### Finding the biaxial strain in the (001) plane at which Ge3SnSe2S2 (Pm) reaches a target band gap

We determine at what biaxial strain in the (001) plane the band gap of Ge3SnSe2S2 (Pm) comes to 0.837 eV within a tolerance of 0.020 eV. The calculations are carried out with rev-vdW-DF2 in VASP. Runs are available at -1.6, -0.8, 0, +0.8 and +1.6 % and at no other setting.

The search opens with a run at 0 %, which gives 0.753 eV. This value is too low, and since a single run does not show which way to go, a second run is made at +0.8 %. It gives 0.828 eV. This lies within the tolerance around the target of 0.837 eV, so the search ends here after two runs.